Which of the crystals that contain sulfur has the wanted band gap

Which of 15 crystals that contain sulfur has a band gap of 1.54 eV, within 0.10 eV? We calculated the band gap one candidate at a time with LDA in GPAW 26.7.0. Before the calculations, the structures were relaxed with a different method, PBEsol.

The table gives the known mean atomic mass of every candidate.

```
candidate,structure,mean atomic mass (u)
PbS,P4_2/mmc,120
Zn3CdS4,P-43m,55
ZnBeS2,R3m,35
SnS,Pnma,75
ZnBeS2,P-4m2,35
Ta4FeS8,F-43m,80
NbBS4,I4_1/amd,39
InGeSbS4,I-4m2,62
GeSnS4,P-42_1m,53
LiGaS2,I-42d,35
ZnHgS2,P2,83
Mg6Cd2Se3S5,P3m1,48
AlGaIn2S6,P-6m2,52
ZnSnSeS,R3m,74
ZnCdSeS,Pm,72
```

Since crystals that contain sulfur with a higher mean atomic mass have mostly shown a smaller band gap in earlier results, the candidates are chosen with this in mind.

1. The search began with ZnHgS2, with a result of 0.31 eV.
2. The result is under the target, so the next choice was Zn3CdS4, with its lower mean atomic mass of 55 u. It gives 1.59 eV.

This is within the tolerance, so the crystal sought has been found after two runs.